For NiPd2IrGe2 (P-4m2) I look for the strain along [100] under uniaxial stress at which the volume per atom comes to 14.982 Å³, within 0.006 Å³, using PBE calculations in SIESTA. My calculations are limited to the following settings: -2.4, -1.2, 0, +1.2 and +2.4 %.

At +2.4 % I obtain 15.114 Å³. So far the result is too high, and I know that stretching a crystal usually gives it more volume. That points me to 0 %. It gives 15.030 Å³. Drawing a straight line through the last two results, I expect the target near -1.4 %. I take the closest available setting, -1.2 %, and get 14.992 Å³. The last step went the right way but not far enough, so I go on to -2.4 %. This gives 14.963 Å³. The target 14.982 Å³ lies between the results for -2.4 % and -1.2 %, which are neighbouring settings, but neither is close enough. The nearer of the two is -1.2 %, with 14.992 Å³. A straight line between them would reach the target at about -1.6 %.